# Selection of a crystal by minimum direct gap from crystals that contain oxygen

Which of 9 crystals that contain oxygen has a minimum direct gap of 2.2 eV, within 0.1 eV? We calculated the minimum direct gap with r2SCAN+rVV10 in VASP 6.6.1, one candidate at a time. The following table gives the formation energy of the candidates, taken from earlier calculations.

| candidate | structure | formation energy (eV/atom) |
|---|---|---|
| ZnSn3O4 | P4mm | -1.38 |
| NbSn2BiO6 | R3 | -1.85 |
| ZrHfO4 | I-4m2 | -3.86 |
| Hg2MoO4 | C2/c | -1.42 |
| HfTiPb2O6 | Fm-3m | -2.78 |
| GeSnO4 | P-3m1 | -1.64 |
| TiWO5 | I4mm | -2.57 |
| LaLuAl2O6 | P-3m1 | -3.50 |
| WSnO5 | I4mm | -1.86 |

Earlier results establish a tendency within crystals that contain oxygen: those with a higher formation energy mostly have a smaller minimum direct gap. The candidates were chosen with this in mind.

The search started with TiWO5, whose minimum direct gap comes out as 1.1 eV. The value lies below the target. The next candidate, ZrHfO4, has a lower formation energy of -3.86 eV/atom and gives 4.8 eV. Fitting a straight line to the last two points, the target corresponds to a formation energy near -2.95 eV/atom. HfTiPb2O6, at -2.78 eV/atom, is the nearest candidate left and yields 2.9 eV. With the target set at 2.2 eV, the search did not yield a matching crystal. The rule applied throughout, together with the results obtained, constrains the formation energy of the wanted crystal to lie between -2.78 eV/atom and -2.57 eV/atom. None of the candidates not yet examined falls in this window, and the best approximation remains HfTiPb2O6, with 2.9 eV.